For MnPbI2Cl2 (single layer), which biaxial strain in its plane gives an effective hole mass of 1.99 mₑ, within 0.01 mₑ? We answer this with calculations in GPAW, using PBEsol. Calculations can be run only at the following settings: 0, +1.2, +2.4 and +4.8 %.

A first calculation at 0 % yields 1.89 mₑ. With the first run already at an end of the range and its value too low, there was just one direction left to go. Moving that way to +1.2 % gave 1.94 mₑ.

A linear estimate from the last two runs puts the target at roughly +2.4 %. We therefore run at +2.4 %, the closest available setting, and obtain 1.99 mₑ. Since this is close enough to 1.99 mₑ, the search ends at this point.